Out of 10 crystals of space group I4/mmm that contain oxygen, I want one whose longitudinal speed of sound comes to 3.6 km/s within 0.1 km/s. The calculations use r2SCAN in the unnamed code, and I do them for one candidate at a time. Earlier calculations give the mean nearest-neighbour distance for each candidate, as follows.

```
candidate     mean nearest-neighbour distance (Å)
Ba8Sb4H2O                                   2.948
Zr2N2O                                      2.042
BaO2                                        1.883
Ba2Fe2H2Se2O                                2.467
Ba3Zr2O7                                    2.263
SrO2                                        1.857
Ba8As4H2O                                   2.841
LiAgO                                       1.976
Ba2Fe2Se2OF2                                2.466
Ba3Sn2O7                                    2.236
```

Earlier results for crystals of space group I4/mmm that contain oxygen show that those with a larger mean nearest-neighbour distance mostly have a lower longitudinal speed of sound. This relation guides the choice among the candidates.

The first calculation, for Ba3Zr2O7, gives a longitudinal speed of sound of 6.1 km/s. That is too high, so the next candidate should have a larger mean nearest-neighbour distance. I chose Ba8Sb4H2O, whose mean nearest-neighbour distance is 2.948 Å. It gives 3.5 km/s. This is the crystal I was looking for, so the search ends here.